This search goes through 11 films with (10-10) faces to find a net spin moment per atom of 0.469 μB, within 0.070 μB. One candidate is calculated at a time, using PBEsol in VASP 6.6.1. The crystal structures were relaxed beforehand with PBE. The table below gives the density of states near the Fermi level of every candidate, taken from earlier calculations.

```
candidate           crystal structure                     film  DOS within 0.2 eV of the Fermi level (states/eV per atom)
Ti3TlAg2Ge3(10-10)                  –  12 Å, Tl at the surface                                                       0.91
NbMnAs2(10-10)                  P-3m1                   12.4 Å                                                       0.73
Fe2Ni(10-10)                    P-3m1                   14.0 Å                                                       1.15
FeNi(10-10)                      R-3m                    5.8 Å                                                       1.18
Ti3Ag2PdGe3(10-10)                  –  12 Å, Pd at the surface                                                       0.80
FeSi(10-10)                 NiAs type                    7.2 Å                                                       0.94
Ti4Ag(10-10)                        –  13 Å, Ag at the surface                                                       1.07
CoRh(10-10)                      R-3m                    6.1 Å                                                       1.62
Ti3ZnAg2Ge3(10-10)                  –  12 Å, Zn at the surface                                                       0.70
TiAgGe(10-10)                       –  12 Å, Ag at the surface                                                       0.83
Ta4V2C3(10-10)                      –    8 Å, V at the surface                                                       0.72
```

Earlier results for films with (10-10) faces show that those with a higher density of states near the Fermi level mostly have a larger net spin moment per atom. This guides the choice of the next candidate.

1. For a start, TiAgGe(10-10) is taken. Its net spin moment per atom is 0.118 μB.
2. Too low. The search moves to a higher density of states near the Fermi level and takes FeSi(10-10) (0.94 states/eV per atom). Its result is 0.433 μB.

That settles it: this is the crystal that was looked for.